Al2PN (P3m1): finding the biaxial strain in the (0001) plane that gives the wanted minimum direct gap

We calculate the minimum direct gap of Al2PN (P3m1) with B3LYP in PySCF at several values of the biaxial strain in the (0001) plane, and stop when it reaches 1.02 eV within 0.02 eV. We relax the crystal structures with r2SCAN before these calculations. At present the workflow accepts just the settings -2, -1, 0, +1 and +2 %.

The first result is 0.94 eV, at 0 %.

Since the value is too low and one point gives no direction, we make a second run at +2 %. It yields 1.09 eV.

A linear estimate from the last two runs puts the target near +1.1 %. We run the nearest available setting, +1 %, and get 1.02 eV.

That meets the tolerance, and the search for 1.02 eV ends here.